Tuning the minimum direct gap of Ga2In2Se3S (P3m1) by biaxial strain in the (0001) plane

I need the biaxial strain in the (0001) plane at which Ga2In2Se3S (P3m1) has a minimum direct gap of 1.04 eV, with a tolerance of 0.03 eV. To find it I ran vdW-DF calculations in SIESTA at several settings. The crystal structures were relaxed beforehand with PBE+D3(BJ). Runs are available only at -3, -2, -1 and 0 %.

The first run, at 0 %, gives 0.66 eV.
I began at one end of the available settings. The value was too low, so the only settings left to try were on one side, and I continued with -2 %. It gave 1.03 eV.
-2 % meets the target with 1.03 eV, so the search ends after two runs.